We look for the thickness of a hydrogen-capped film with (110) faces that brings the minimum direct gap of SiGe (zinc blende) to 2.4 eV, allowing a tolerance of 0.1 eV. The calculations use optB88-vdW in SIESTA. Structural relaxation was carried out earlier with r2SCAN and not repeated for these calculations. Calculations are available only at 3.9, 5.9, 7.8 and 9.8 Å, so the answer has to be one of these settings.

A first calculation at 9.8 Å yields 1.2 eV.

5.9 Å comes next, because the first run sat at an extreme of the range and fell short. It gives 1.7 eV.

Moving in the same direction again, to 3.9 Å, gives 2.3 eV.

This lies within the tolerance, so 2.4 eV counts as reached after three runs in total.

The runs described above are listed below in the order in which they were carried out.

| thickness (Å) | minimum direct gap (eV) |
|---|---|
| 9.8 | 1.2 |
| 5.9 | 1.7 |
| 3.9 | 2.3 |